Which of 14 crystals of four elements has a band gap of 2.589 eV, within a tolerance of 0.200 eV? To answer this, the band gap of individual candidates is calculated in turn with r2SCAN in GPAW 26.7.0. The crystal structures used in these calculations had previously been relaxed with PBE.

Values of the mean atomic mass, available beforehand for every candidate, are collected in the table below.

| candidate | structure | mean atomic mass (u) |
|---|---|---|
| ZrHfMo4N6 | P3m1 | 61.46 |
| TiTlAsSe5 | P-1 | 90.25 |
| YBe2N2Cl | P-6m2 | 28.40 |
| LuYV2O8 | I-4 | 41.15 |
| GeSnPb6C4 | C2 | 123.55 |
| LiGeBO4 | I-4 | 22.05 |
| AlBPN | P3m1 | 20.69 |
| ScAl2Ga2N5 | P-1 | 30.84 |
| NaLiTa2O6 | R3 | 48.78 |
| CsRbHfF6 | P3m1 | 56.76 |
| CaSnB2O6 | R-3 | 27.64 |
| GaCo4AuS8 | F-43m | 54.21 |
| In2CuAgS4 | I-4 | 66.16 |
| GaIn5AsN5 | Cm | 65.73 |

As earlier results for crystals of four elements show, those with a higher mean atomic mass mostly have a smaller band gap, and this relationship informs the order in which candidates are examined.

Starting with GaCo4AuS8, the calculated band gap is 0.914 eV. Since the result falls short of the target, the next candidate is chosen with a lower mean atomic mass. This is ScAl2Ga2N5, with a mean atomic mass of 30.84 u, and its calculation yields 2.623 eV. This crystal is therefore the one that was sought, and the search ends after two runs.